### Candidate search by Young's modulus across crystals with the cubic perovskite structure

Target: a Young's modulus of 317.5 GPa, within 10.0 GPa, among 14 crystals with the cubic perovskite structure. Each candidate is calculated in turn with MACE-MPA-0 in MACE 0.3.16.

For each candidate, the volume per atom is already known from earlier calculations:

| candidate | volume per atom (Å³) |
|---|---|
| NaSbO3 | 12.469 |
| KNbO3 | 13.354 |
| CaSiO3 | 9.351 |
| SrSiO3 | 10.069 |
| InPbO3 | 14.891 |
| YAlO3 | 10.225 |
| LaAlO3 | 11.101 |
| CsCdCl3 | 30.528 |
| ZrSnO3 | 14.687 |
| CaGeO3 | 10.862 |
| ScAgO3 | 12.861 |
| CsPbBr3 | 43.477 |
| CsMnF3 | 17.132 |
| CaSnO3 | 13.460 |

Guided by earlier results for crystals with the cubic perovskite structure, where a larger volume per atom mostly came with a lower Young's modulus, the search picks candidates accordingly.

1. First up is CaSiO3, at 406.9 GPa.
2. That is too high, so a crystal with a larger volume per atom is next: CsMnF3, with a volume per atom of 17.132 Å³. It gives 77.7 GPa.
3. Linear estimate from the last two results: a volume per atom of about 11.464 Å³. The closest candidate left is LaAlO3, at 11.101 Å³, which yields 309.1 GPa.

Since this crystal fits, the search stops after three runs.